## Matching a required elastic constant C13 within crystals that contain indium

Goal: pick, from 9 crystals that contain indium, a crystal with an elastic constant C13 of 103.0 GPa within 3.0 GPa. The elastic constant C13 comes from SevenNet-l3i5 runs in SevenNet 0.13.0, one candidate at a time. The table below lists the formation energy of each candidate from earlier calculations.

| candidate | structure | formation energy (eV/atom) |
|---|---|---|
| In2SbP | R3m | -0.135 |
| InCu3O2 | R-3m | -0.477 |
| MgAlInO4 | R3m | -2.402 |
| Ga6InSb5P2 | R3m | -0.144 |
| AlInO3 | R32 | -2.200 |
| In2Pd | P4/mmm | -0.363 |
| Ga2In2SbAs3 | R3m | -0.208 |
| AlInS3 | P6_3/mmc | -0.712 |
| Sc2GaInS6 | P-3m1 | -1.018 |

The choice draws on earlier results for crystals that contain indium: where the formation energy is higher, the elastic constant C13 is mostly lower.

The first calculation, for Sc2GaInS6, returns an elastic constant C13 of 34.1 GPa.

Too low. The next choice is MgAlInO4, with a lower formation energy of -2.402 eV/atom, and it returns 105.0 GPa.

That value meets the target, which identifies this crystal and ends the search.